### Band gap across films that contain aluminium: finding a match to the target

Among 11 films that contain aluminium, I looked for one with a band gap of 2.9 eV (within 0.1 eV), calculating the candidates one after another with LDA in CP2K 2026.2.

From earlier calculations, the mean nearest-neighbour distance of each candidate is already known:

```
candidate            crystal structure                     film  mean nearest-neighbour distance (Å)
AlN(10-10)                    wurtzite                   13.5 Å                               1.8303
Al2PN(11-20)                      P3m1                    8.7 Å                               1.9604
Al2O3(100)                        C2/m                    5.8 Å                               1.7707
Zn7Al7P5S7N2(11-20)                  –   13 Å, N at the surface                               2.1775
Al3AsP2(100)                    Pmn2_1                    7.9 Å                               2.3353
AlIn2P3(010)                        Cc                   10.5 Å                               2.3887
ZrAlC2(110)                     P4/mmm                    4.6 Å                               2.1245
Al2Ni3Si(110)                        –  12 Å, Si at the surface                               2.3889
GaAlP2(001)                       Pmmn                    7.2 Å                               2.4191
VAlO4(100)                       I-4m2                    3.7 Å                               1.7364
TiAl2Cu(100)                    Pmn2_1                    8.2 Å                               2.5471
```

Earlier results for films that contain aluminium show that those with a larger mean nearest-neighbour distance mostly have a smaller band gap, which helps guide the choice of the next candidate. The search begins with Al3AsP2(100), for which the band gap is 1.3 eV. Being too low, this calls for a candidate with a mean nearest-neighbour distance that is smaller. Al2PN(11-20), at 1.9604 Å, gives 1.1 eV. This is a step away from the target for Al2PN(11-20), which the rule of thumb did not predict, so the mean nearest-neighbour distance is not the whole story. The search continues with the remaining candidates. As the result lies below the target, the search continues with VAlO4(100), where the mean nearest-neighbour distance is smaller at 1.7364 Å, and obtains 2.9 eV. That matches the target of 2.9 eV, and the search ends after three runs.